To find the biaxial strain in the (0001) plane that brings the in-plane stress of PdTe2 (CdI2 type) to -2.1 GPa (within 0.2 GPa), I ran a series of MACE-MPA-0 calculations with MACE 0.3.16. The settings available are -2, -1, +1 and +2 %. No other values can be run.

The run at +1 % is the starting point, and it yields 1.0 GPa.
At this point the result is too high. The physics helps here: more stretching needs more tensile stress. So -1 % is the sensible next step, and it returns -1.0 GPa.
A straight line through the last two runs reaches the target at about -2.1 %. The nearest available setting is -2 %, which gives -2.0 GPa.
That meets the target within the tolerance, and the search ends here.